**The formation energy of crystals that contain germanium and a search for a set value**

We look for a crystal among 11 crystals that contain germanium with a formation energy of -0.47 eV/atom. A result within 0.08 eV/atom counts. Each candidate is calculated on its own with PBEsol in Quantum ESPRESSO 7.5.

Earlier calculations give the volume per atom for each candidate. They are listed in the table below.

```
candidate	structure	volume per atom (Å³)
NbSiGeC	P3m1	16.124
GePb5C4	R3m	20.656
ZnGeO3	Amm2	14.296
LaTiAlGeO6	F-43m	10.977
Si8Ge7C	F-43m	19.592
Pt7Si2Ge2	P3m1	15.959
LaIr3SiGe	P6/mmm	16.966
Pt2Ru2Si3Ge	Pm	14.266
LaGeNO2	I2_12_12_1	11.546
GeSb2Te4	I-4m2	30.706
HfSiGe	C2/c	16.483
```

The choice was guided by earlier results for crystals that contain germanium. In that group, those with a larger volume per atom mostly have a higher formation energy. We start with GeSb2Te4. The result is -0.01 eV/atom. Since the result is too high, we look for a smaller volume per atom. GePb5C4 has 20.656 Å³. Its result is 1.31 eV/atom. For GePb5C4, the result went the wrong way. The rule of thumb does not hold here. The volume per atom alone does not decide the result. The search goes on. Since the result is too high, we look for a smaller volume per atom. LaGeNO2 has 11.546 Å³. Its result is -1.93 eV/atom. We draw a straight line through the last two results. It meets the target at a volume per atom of about 15.651 Å³. The nearest remaining crystal is Pt7Si2Ge2 (15.959 Å³). Its result is -0.44 eV/atom. This is within the tolerance. So this crystal is the one, found after four runs.